Following the minimum direct gap of Ba2TiSnO6 (P4/mmm) as the strain along [100] under uniaxial stress changes, up to the target value

Here the task is to find which strain along [100] under uniaxial stress gives Ba2TiSnO6 (P4/mmm) a minimum direct gap of 1.862 eV, within 0.008 eV, and PBE calculations in VASP 6.6.1 do the work. Now, runs can be done at 0, +1, +2 and +3 %, but not at any other setting.

Beginning at 0 %, the result is 1.918 eV. The first run lay at the limit of the available settings, and its value is too high. Of the settings left, +2 % is taken next. The result is 1.842 eV. The results at 0 % and +2 % bracket the target. Running at +1 %, between the two, gives 1.880 eV. The target of 1.862 eV lies between the results for the neighbouring settings +1 % and +2 %, and since there is nothing available between them and neither result is within the tolerance, no setting meets the target. The closest is +1 %, with 1.880 eV. A straight line between the two would hit the target at about +1.5 %.

If you want the whole sequence at a glance, every run so far is in the table below, in the order it was made.

| strain (%) | minimum direct gap (eV) |
|---|---|
| 0 | 1.918 |
| 2 | 1.842 |
| 1 | 1.880 |